The task is to pick from 11 crystals that contain platinum the one whose maximum atomic spin moment comes within 0.10 μB of 3.90 μB. Calculations with PBEsol in GPAW 26.7.0 are run for one candidate at a time. The mean nearest-neighbour distance of every candidate is already known from earlier calculations, and the values are collected in the following table.

| candidate | structure | mean nearest-neighbour distance (Å) |
|---|---|---|
| Fe3Co4Pd4Pt | Pmm2 | 2.59 |
| V3Pd3Pt2Ge2 | P3m1 | 2.48 |
| Fe6PtGe | P4/mmm | 2.51 |
| Co2PtRh | P3m1 | 2.54 |
| MnFeNiPt | P2/m | 2.56 |
| Mn2Pd5Pt | P4/mmm | 2.72 |
| Fe2Co3Pt3 | P4mm | 2.52 |
| MnAgPtPb | F-43m | 2.85 |
| FeNiPtIr | P2/m | 2.61 |
| Al2CoPt | Heusler | 2.56 |
| Co3Ni3PtW | P-4m2 | 2.51 |

Earlier results give a useful hint here. For crystals that contain platinum, a larger mean nearest-neighbour distance mostly goes together with a larger maximum atomic spin moment, so we can use the mean nearest-neighbour distance of each candidate to guide the choice. We start with FeNiPtIr, for which the calculation gives 2.75 μB. Since the result is too low, we choose Mn2Pd5Pt, whose mean nearest-neighbour distance of 2.72 Å is larger. The calculation gives 3.71 μB. The value lies below the target, so the next candidate should have a larger mean nearest-neighbour distance. We take MnAgPtPb, with 2.85 Å, and obtain 3.86 μB. This time we obtain 3.86 μB for MnAgPtPb, which meets the target after three runs.